The question is which biaxial strain in its plane gives GeSn2Se6 (single layer) an electron affinity of 5.453 eV, with a tolerance of 0.006 eV. r2SCAN calculations in VASP settle it. Only the settings -1, -0.5, 0, +0.5 and +1 % are available for calculation, and no values in between can be run.

At −1 %, the first calculation gives 5.423 eV.

The first run used the setting at one end of the range, and its result was too low. Only settings on one side remain, so the next run used 0 %, which gave 5.484 eV.

A linear estimate puts the target at roughly −0.51 %, so the next run is at −0.5 %, the closest setting. It gives 5.454 eV.

Since the result is within the tolerance, the search ends.